At what biaxial strain in the (0001) plane does the volume per atom of NbP (WC type) reach 15.80 Å³, to within 0.03 Å³? We answer this with calculations using PET-MAD-S 1.6 in UPET. In this exercise the calculations can be carried out only at the settings -1.5, -0.75, 0, +0.75 and +1.5 %, so the answer must be chosen from among these values.

Our first run is made at 0 %, and it gives 15.97 Å³.

So far the value is too high. Since stretching a crystal usually gives it more volume, the next setting should lie on the side that corrects this, and we therefore try -0.75 %, which gives 15.81 Å³. The result is within the tolerance of the target, so we stop here, having made two runs.